# Search among crystals that contain barium for a given maximum zone-centre phonon frequency without LO shift

The question is which of 11 crystals that contain barium has a maximum zone-centre phonon frequency without LO shift of 686.23 cm⁻¹, within 30.00 cm⁻¹. The maximum zone-centre phonon frequency without LO shift is calculated for one candidate at a time with SevenNet-0 in SevenNet.

Earlier calculations provide bulk modulus for all candidates, as summarised below.

```json
[
  {"candidate": "Ba4ZrSn3O12 (Im-3m)", "bulk modulus (GPa)": 142.18},
  {"candidate": "BaTiSO2 (Pm)", "bulk modulus (GPa)": 63.73},
  {"candidate": "Ba3TaSn2O9 (P4/mmm)", "bulk modulus (GPa)": 113.01},
  {"candidate": "Ba4ZnCdSn2 (R-3m)", "bulk modulus (GPa)": 20.11},
  {"candidate": "Ba2SrCaAg4Bi4 (C2/m)", "bulk modulus (GPa)": 33.02},
  {"candidate": "BaTiTe3 (P6_3/mmc)", "bulk modulus (GPa)": 29.34},
  {"candidate": "Ba2MgS3 (P-6)", "bulk modulus (GPa)": 30.95},
  {"candidate": "Ba4TlCdSn2 (R-3m)", "bulk modulus (GPa)": 19.65},
  {"candidate": "BaRu2SnO6 (Imm2)", "bulk modulus (GPa)": 111.33},
  {"candidate": "BaSrZr2O6 (Pmm2)", "bulk modulus (GPa)": 143.74},
  {"candidate": "Ba2InAgO4 (P4/mmm)", "bulk modulus (GPa)": 71.31}
]
```

For crystals that contain barium, earlier results show that a higher bulk modulus mostly goes with a higher maximum zone-centre phonon frequency without LO shift. This was used to guide the choice. For BaSrZr2O6, taken as the first candidate, 733.75 cm⁻¹ is obtained. This is too high, so a crystal with a lower bulk modulus is taken next: Ba4ZrSn3O12, with a bulk modulus of 142.18 GPa. It gives 725.59 cm⁻¹. Too high a value is obtained, so the search moves to a lower bulk modulus. Ba3TaSn2O9, at 113.01 GPa, gives 532.44 cm⁻¹. The search is concluded without a match. Based on the results so far and the selection rule used, the sought crystal should have a bulk modulus between 113.01 GPa and 142.18 GPa, but none of the untried candidates falls in that range. The closest result, 725.59 cm⁻¹, was obtained for Ba4ZrSn3O12.